We want to find, among 12 films with (110) faces, one whose ionisation energy is 8.0 eV to within 0.2 eV. Each candidate is calculated in turn with PBE0@PBE in GPAW. These calculations start from structures that had already been relaxed with PBE. For each candidate, the band gap is known from earlier work, and the table below summarises it.

| candidate | crystal structure | film | band gap (eV) |
|---|---|---|---|
| NaCl(110) | rock salt | 6.0 Å | 6.06 |
| Pb2SeS(110) | P4/mmm | 12.2 Å | 2.31 |
| Ga5Sb3As2(110) | – | 11 Å, As at the surface | 1.51 |
| C(110) | diamond | 16.4 Å, H-capped | 3.34 |
| K3Ag2Cl5(110) | – | 11 Å, Ag at the surface | 4.46 |
| Y2Si2O7(110) | C2/m | 16.3 Å | 6.66 |
| SrS(110) | rock salt | 6.4 Å | 3.02 |
| Cd2As2O7(110) | C2/m | 16.7 Å | 4.17 |
| SiGe(110) | zinc blende | 11.9 Å, H-capped | 2.33 |
| LiSi2N3(110) | – | 9 Å, Li at the surface | 5.67 |
| HfSiO4(110) | I4_1/amd | 7.0 Å | 6.74 |
| GaN(110) | zinc blende | 6.4 Å | 3.34 |

To pick candidates, we rely on what earlier results for films with (110) faces show: those with a larger band gap mostly also have a higher ionisation energy.

A first calculation for C(110) gives an ionisation energy of 3.9 eV. Below target. The next choice is HfSiO4(110), with a larger band gap of 6.74 eV. Its result is 9.5 eV. The linear estimate from the last two results is a band gap of about 5.83 eV, so we take LiSi2N3(110), whose band gap of 5.67 eV is nearest among those left. It gives 6.8 eV. A straight line through the last two results puts the target at a band gap of about 6.15 eV. Of the remaining candidates, NaCl(110) comes nearest with 6.06 eV, and it gives 7.5 eV. Drawing a straight line through the two latest results suggests a band gap of roughly 6.34 eV. The closest remaining crystal is Y2Si2O7(110), at 6.66 eV, which yields 8.0 eV. This is the crystal we were looking for, so the search ends here, after five runs.